## Screening crystals that contain germanium for a target minimum direct gap

The goal is a minimum direct gap of 1.99 eV, to within 0.07 eV, among 11 crystals that contain germanium. Candidates are calculated one after another with LDA in GPAW.

The mean nearest-neighbour distance of each candidate is known from earlier calculations:

```
candidate	mean nearest-neighbour distance (Å)
GeSiC2 (R3m)	1.7534
SiGe3 (P6_3mc)	2.3934
ZrPtGe (half-Heusler)	2.6331
ZnGeP2 (I-42d)	2.3181
Si3Ge4Sn (P-43m)	2.4269
Si7Ge (P-4m2)	2.3476
Ge3SnO8 (C2/m)	1.8952
CaGaGeH (P3m1)	2.0802
LaTiAlGeO6 (F-43m)	2.0259
GeSnTe2 (Cm)	2.9024
In2Ge2O5 (P-3m1)	2.2087
```

Earlier results for crystals that contain germanium show that those with a larger mean nearest-neighbour distance mostly have a smaller minimum direct gap. This guides the choice of candidates.

In2Ge2O5 comes first and gives 0.39 eV. The value falls short of the target, so the next candidate has a smaller mean nearest-neighbour distance. GeSiC2, at 1.7534 Å, gives 1.97 eV. This crystal is the one sought, and the search ends here.